## Exercise: searching films with (010) faces for a wanted minimum direct gap

This example searches among 9 films with (010) faces. The goal is a minimum direct gap of 0.38 eV, within 0.05 eV. Each run calculates one candidate with PBEsol in the unnamed plane-wave code. From earlier calculations, each candidate has a known mean nearest-neighbour distance. The table gives them.

```
candidate           crystal structure    film  mean nearest-neighbour distance (Å)
Ga4CdBi4S(010)                    R3m   8.9 Å                                 2.62
Li3AlGa2Se3S3(010)                 Cm   5.5 Å                                 2.35
LaSi(010)                        Pnma   4.0 Å                                 2.67
SrSO3(010)                     P2_1/m  13.1 Å                                 1.74
Cd4PbS5(010)                     C2/m   7.8 Å                                 2.55
MgZnCdO3(010)                      Cm   6.6 Å                                 1.94
AlGaInP3(010)                    Imm2   7.9 Å                                 2.37
Ta2WMoN4(010)                      Cm   6.1 Å                                 1.95
AlIn2P3(010)                     Imm2  18.2 Å                                 2.42
```

Among films with (010) faces, a larger mean nearest-neighbour distance mostly goes with a smaller minimum direct gap. This is known from earlier results, and it guides our choice. First we calculate AlIn2P3(010). This gives 1.45 eV. Too high. We move to a larger mean nearest-neighbour distance and choose LaSi(010) (2.67 Å). This gives 0.38 eV. So this is the crystal we wanted. The search took two runs.